At which biaxial strain in the (010) plane does the volume per atom of NiRuSiGe (P2_1/m) come to 14.18 Å³, within 0.03 Å³? This is answered by PBE calculations carried out in VASP. Calculations can be carried out only at 0, +1.5, +3 and +4.5 %.

The calculation at +4.5 % yields 14.41 Å³.

It is known that stretching a crystal usually gives it more volume. With the current value too high, +1.5 % was therefore chosen next, and 13.96 Å³ was obtained.

From a straight line through the last two results, the target is expected at about +3.0 %. The run at +3 %, the nearest possible, gives 14.17 Å³.

This result lies within the tolerance of the target value, so no further runs were made.